## Search over strain along [1-100] under uniaxial stress for a set minimum direct gap in Ga4TeSe3 (P6_3mc)

This brief seeks the strain along [1-100] under uniaxial stress that brings the minimum direct gap of Ga4TeSe3 (P6_3mc) to 0.33 eV within 0.01 eV, using LDA in SIESTA 5.4.2. Runs can be performed only at 0, +0.5, +1 and +1.5 %.

At +1 %, the first result is 0.30 eV. The result falls short of the target. To find the direction, a second run is made at 0 %, which gives 0.38 eV. The straight line through the two most recent runs meets the target at about +0.62 %. At +0.5 %, the nearest setting, the result is 0.34 eV. The result is close enough to the target, and no further runs are needed.